Setting the band gap of Zr3PtS8 (R-3m) through the biaxial strain in the (11-20) plane

The aim here is to find the biaxial strain in the (11-20) plane at which Zr3PtS8 (R-3m) has a band gap of 0.42 eV, within 0.01 eV, using PBE calculations in VASP 6.6.1. The permitted settings are fixed at -3, -2, -1 and 0 %, and no other values can be requested.

Starting at 0 % gives a value of 0.47 eV. The first run used a setting at the end of the available range, and its result was too high. Only settings on one side therefore remain, and the next to try is -1 %, which gives 0.42 eV. As this falls within the tolerance, the search is complete after two runs.